The objective is to find, among 14 carbon interstitials, a crystal whose defect formation energy is 2.142 eV within 0.200 eV. Each candidate is calculated separately with PBEsol in VASP 6.6.1.

The table below lists the maximum shift of a host atom of each candidate, as known from earlier calculations.

| candidate | crystal structure | defect | max. shift of a host atom (Å) |
|---|---|---|---|
| CdPt3 | Cu3Au type | C interstitial, cell of 33 atoms | 0.07 |
| TiNbCN | R3m | C interstitial, cell of 29 atoms | 0.40 |
| Si4SnC5 | P3m1 | C interstitial, cell of 31 atoms | 0.62 |
| Zr3NbC4 | R-3m | C interstitial, cell of 33 atoms | 0.34 |
| TaNbC2 | R-3m | C interstitial, cell of 29 atoms | 0.35 |
| Zr3HfCN3 | R3m | C interstitial, cell of 33 atoms | 0.35 |
| Y | hcp | C interstitial, cell of 37 atoms | 0.08 |
| InAg3 | Cu3Au type | C interstitial, cell of 33 atoms | 0.16 |
| MnNi3 | Cu3Au type | C interstitial, cell of 33 atoms | 0.08 |
| Zr2InC | P6_3/mmc | C interstitial, cell of 33 atoms | 0.19 |
| Zr2Hf2C3N | R-3m | C interstitial, cell of 33 atoms | 0.61 |
| PtSi | Pnma | C interstitial, cell of 33 atoms | 0.38 |
| Si4Ge3Sn2C3 | Pmm2 | C interstitial, cell of 25 atoms | 1.38 |
| ZnCO3 | R-3c | C interstitial, cell of 41 atoms | 0.73 |

For carbon interstitials, earlier results indicate that the defect formation energy is mostly higher where the maximum shift of a host atom is larger. This trend is used to select the next candidate. The first candidate is the C interstitial in Si4SnC5, whose defect formation energy comes out as 5.291 eV. The result lies above the target, so the C interstitial in CdPt3 is taken next because of its smaller maximum shift of a host atom of 0.07 Å. It gives 0.844 eV. A linear estimate from the last two results places the target near a maximum shift of a host atom of 0.23 Å. The closest remaining candidate is the C interstitial in Zr2InC, at 0.19 Å. Its result is 2.246 eV. The search is therefore complete, with this crystal as the result after three runs.